**Density of Nb5P6 (P6_3/mcm) as a function of biaxial strain in the (0001) plane**

The biaxial strain in the (0001) plane required for Nb5P6 (P6_3/mcm) to have a density of 5.88 g/cm³, within a tolerance of 0.01 g/cm³, is found through a series of PBEsol calculations in VASP 6.6.1. Runs can be carried out at -1.5, -0.75, 0, +0.75 and +1.5 %, and at no other setting.

The search begins at -0.75 %, where the result is 6.05 g/cm³.

The value obtained so far is too high. Since stretching a crystal usually lowers its density, the next run uses 0 %, which gives 5.99 g/cm³.

A straight line through the last two runs reaches the target at about +1.38 %. The nearest available setting is +1.5 %, which gives 5.89 g/cm³.

This is within the tolerance, and the search ends after three runs.